Question: which biaxial strain in the (10-10) plane gives Mg (hcp) a minimum optical phonon frequency of 107 cm⁻¹, to within 1 cm⁻¹? Runs with LAMMPS 22 Jul 2025 at the EAM level settle it. No setting other than 0, +1.5, +3 and +4.5 % can be run.

The run at 0 % comes first and gives 113 cm⁻¹.

With the first run at an extreme setting and its value too high, the search can only continue to one side. +1.5 % gives 107 cm⁻¹. That is within tolerance, so no further run is needed. The search took two runs.